Here we search 10 films with (001) faces that contain indium for one whose surface energy comes to 0.553 J/m² within 0.040 J/m². Calculations with PBEsol in VASP 6.6.1 are run for one candidate at a time.

The following table gives, for each candidate, the mean nearest-neighbour distance found in earlier calculations.

| candidate | crystal structure | film | mean nearest-neighbour distance (Å) |
|---|---|---|---|
| TaInO4(001) | P2/c | 10.3 Å | 1.94 |
| In2Cd(001) | C2/m | 7.6 Å | 3.19 |
| InP(001) | rock salt | 8.2 Å | 2.69 |
| Sc2InN3(001) | Immm | 19.2 Å | 2.19 |
| InS(001) | Pnnm | 5.9 Å | 2.43 |
| ScInO3(001) | C2/m | 13.1 Å | 2.08 |
| InAs(001) | rock salt | 8.5 Å | 2.79 |
| In3Ru(001) | P4_2/mnm | 7.2 Å | 2.66 |
| In(001) | bcc | 5.6 Å | 3.20 |
| NbInO4(001) | P2/c | 7.7 Å | 1.93 |

A useful guide here comes from earlier results for films with (001) faces that contain indium. In these, a larger mean nearest-neighbour distance is mostly found together with a lower surface energy, and we chose candidates accordingly.

Our first choice is Sc2InN3(001), with a calculated surface energy of 2.751 J/m². The result is above the target. Following the rule of thumb, we turn to a larger mean nearest-neighbour distance and try In(001) (3.20 Å), which gives 0.542 J/m². That matches the target of 0.553 J/m², and so this crystal is the one sought. The search took two runs in total.